Films that contain carbon selected by their surface energy

The aim is to find, among 9 films that contain carbon, a crystal with a surface energy of 1.365 J/m², allowing 0.100 J/m². Calculations with PBE in VASP 6.6.1 are done for one candidate after another. Earlier calculations give the mean nearest-neighbour distance of each candidate, as listed in the following table.

```json
[
  {"candidate": "Hf2TiC3(10-10)", "crystal structure": "P-3m1", "film": "11.2 Å", "mean nearest-neighbour distance (Å)": 2.15},
  {"candidate": "Ta2Nb2CN3(11-20)", "crystal structure": "P3m1", "film": "4.5 Å", "mean nearest-neighbour distance (Å)": 2.10},
  {"candidate": "Hf2CN(110)", "crystal structure": "P4/mmm", "film": "4.6 Å", "mean nearest-neighbour distance (Å)": 2.21},
  {"candidate": "Si2CN4(100)", "crystal structure": "Aea2", "film": "5.5 Å", "mean nearest-neighbour distance (Å)": 1.47},
  {"candidate": "Si3GeSnC3(11-20)", "crystal structure": "P3m1", "film": "3.4 Å", "mean nearest-neighbour distance (Å)": 1.89},
  {"candidate": "ZrHfCN(110)", "crystal structure": "P4/mmm", "film": "4.6 Å", "mean nearest-neighbour distance (Å)": 2.23},
  {"candidate": "SiC(010)", "crystal structure": "Cm", "film": "4.2 Å", "mean nearest-neighbour distance (Å)": 1.68},
  {"candidate": "TaNbVC3(010)", "crystal structure": "Imm2", "film": "4.4 Å", "mean nearest-neighbour distance (Å)": 2.10},
  {"candidate": "TiTa2C3(001)", "crystal structure": "Immm", "film": "18.8 Å", "mean nearest-neighbour distance (Å)": 2.18}
]
```

The choice of candidates is guided by earlier results for films that contain carbon, in which a larger mean nearest-neighbour distance usually came with a higher surface energy.

A first calculation on Si2CN4(100) yields 1.231 J/m².

As the value is too low, the next candidate should have a larger mean nearest-neighbour distance. For SiC(010), with 1.68 Å, the calculation gives 1.400 J/m².

The search thus ends with this crystal, which matches the target of 1.365 J/m² within the tolerance. In total it took two runs.